For BaGaGeH (P3m1), the maximum zone-centre phonon frequency without LO shift depends on biaxial strain in the (11-20) plane. Which value gives 1063.5 cm⁻¹, within 3.0 cm⁻¹? PBE calculations in VASP 6.6.1 decide. Each run must use one of the listed settings. These are 0, +1.5, +3 and +4.5 %.

We start at 0 %. The result is 1104.7 cm⁻¹. Because the first run sat at the end of the range and came out too high, only one side can be searched. +3 % is tried next. It yields 1061.9 cm⁻¹. Close enough. The target of 1063.5 cm⁻¹ is reached, and the search ends after two runs.